### Biaxial strain in the (0001) plane as a control on the density of Mo2TeSeS2 (P3m1)

This section traces a search for the biaxial strain in the (0001) plane at which the density of Mo2TeSeS2 (P3m1) equals 6.31 g/cm³, within 0.02 g/cm³, based on rev-vdW-DF2 calculations performed in VASP 6.6.1. Calculations are available only at the following settings: -3, -2, -1 and 0 %.

The first run, at -1 %, gives 6.42 g/cm³. The current value is too high, and the physics offers a clear guide here: stretching a crystal usually lowers its density. Following this, the search turns to 0 %, where the value is 6.32 g/cm³. With the result now inside the tolerance, the search ends. It required two runs in all.